At which biaxial strain in the (100) plane does the minimum direct gap of MgTiCu2O4 (C2/m) come to 0.914 eV, to within 0.006 eV? We answer this question with PBE calculations in VASP. The admissible settings for a run are 0, +1, +2 and +3 %. No other values can be treated.

The first run, at +1 %, gives 0.960 eV.

This is too high. With a single run the direction is not yet known, so a second run is made at +2 %. It gives 1.003 eV.

From a linear estimate based on the last two runs, the target should be reached at about -0.1 %. The run at 0 %, the nearest possible setting, gives 0.918 eV.

This value is close enough to 0.914 eV, and the search is complete after three runs.